The question here is at which biaxial strain in the (100) plane the density of LiNi3Cu3Sn (Amm2) reaches 8.470 g/cm³, within 0.020 g/cm³, and calculations with r2SCAN in VASP are used to answer it. Runs are possible at no settings other than -2.4, -1.6, -0.8 and 0 %, so the question can be answered only to within the spacing of this set.

A first calculation at 0 % yields 8.322 g/cm³. It is known that stretching a crystal usually lowers its density. With the current value too low, this fixes the side on which the search must continue, and the run with -0.8 % returned 8.411 g/cm³. Taking the last two results as lying on a straight line gives an estimate of about -1.33 % for the target. The closest setting available is -1.6 %, where the calculation gives 8.503 g/cm³. Although the results for -1.6 % and -0.8 %, which are neighbours among the available settings, bracket 8.470 g/cm³, neither falls within the tolerance, and the search closes without success. The closer result belongs to -1.6 %, at 8.503 g/cm³, and a linear interpolation places the target at roughly -1.31 %.